The target is a lattice parameter c of 10.75 Å for Ta2NbCo9 (P4/mmm), within 0.01 Å, and the variable to adjust is the pressure. Each run was a calculation with PBE in CP2K 2026.2. It should be said that runs could only be carried out at 0, 5, 10 and 15 GPa, and no intermediate settings were considered.

I started at 0 GPa, which gives 10.88 Å. It is known that pressure usually shortens the lattice parameters. As the result up to this point was too high, this pointed towards 10 GPa, which gave 10.75 Å. This is within the tolerance, so the search ended here.